We determine, with PBE calculations in Quantum ESPRESSO, the thickness of a film with (110) faces that brings the minimum direct gap of Ba3ZnP2S (P4/mmm) to 0.540 eV within 0.020 eV. The available settings are limited to 6.6, 9.9, 13.2 and 16.5 Å.

At 13.2 Å, the first run yields 0.482 eV. This falls short of the target. A second run at 16.5 Å is needed to find the direction, and it gives 0.435 eV.

Reversing the direction, the next run at 9.9 Å gives 0.538 eV. This meets the target of 0.540 eV within the tolerance, and no further runs are needed.